Among 14 crystals of space group P-4m2, I looked for one with a maximum zone-centre phonon frequency without LO shift of 417 cm⁻¹, within 10 cm⁻¹, calculating one at a time with r2SCAN in the unnamed code. Earlier calculations already give the mean nearest-neighbour distance of every candidate, listed below.

| candidate | mean nearest-neighbour distance (Å) |
|---|---|
| Ga3CuP2Se2 | 2.37 |
| Zn3CdO4 | 2.00 |
| LiAl3As2Se2 | 2.45 |
| ZnSnAs2 | 2.50 |
| Si3Ge | 2.37 |
| Si3Sn | 2.44 |
| Al3AgAs2Se2 | 2.46 |
| SiGe3 | 2.42 |
| Al2GaInP4 | 2.40 |
| Zn4Te3Se | 2.59 |
| Ga3AsP2 | 2.38 |
| Cd4Te3Se | 2.78 |
| Hg4Te3Se | 2.79 |
| Ga4P3N | 2.23 |

For crystals of space group P-4m2, previous results suggest that the mean nearest-neighbour distance and the maximum zone-centre phonon frequency without LO shift mostly move in opposite directions. Candidates with a larger mean nearest-neighbour distance should therefore have a lower maximum zone-centre phonon frequency without LO shift, and I chose on that basis.

1. First up was Cd4Te3Se, with a result of 170 cm⁻¹.
2. To bring the value up, I chose Al2GaInP4, with a smaller mean nearest-neighbour distance of 2.40 Å, and it gave 462 cm⁻¹.
3. A linear estimate from the last two results gives a mean nearest-neighbour distance of about 2.46 Å. The nearest candidate still left was Al3AgAs2Se2 (2.46 Å), which gave 404 cm⁻¹.
4. Drawing a straight line through the last two points suggests a mean nearest-neighbour distance of roughly 2.45 Å. The closest remaining candidate is LiAl3As2Se2, at 2.45 Å, which gave 411 cm⁻¹.

Since this is within the tolerance, this crystal is the answer, found after four runs.